Al3Ga2InN6 (Cm): finding the strain along [100] under uniaxial stress that gives a wanted minimum direct gap

At what strain along [100] under uniaxial stress does the minimum direct gap of Al3Ga2InN6 (Cm) reach 3.56 eV, within 0.01 eV? Calculations with G0W0@PBEsol in VASP were used to find out. Structures were relaxed with PBEsol first, and the properties were then calculated on those fixed structures with a different method. Bear in mind that we can only look at -1.5, 0, +1.5 and +3 %, since those are the settings for which runs can be done here.

The search begins at +3 %, which gives 3.46 eV. The first run sat at one end of the available settings and its value came out too low. That leaves only the settings on one side, so the next run uses +1.5 %, which gives 3.56 eV. The search is finished: the result lies within the tolerance, reached in two runs.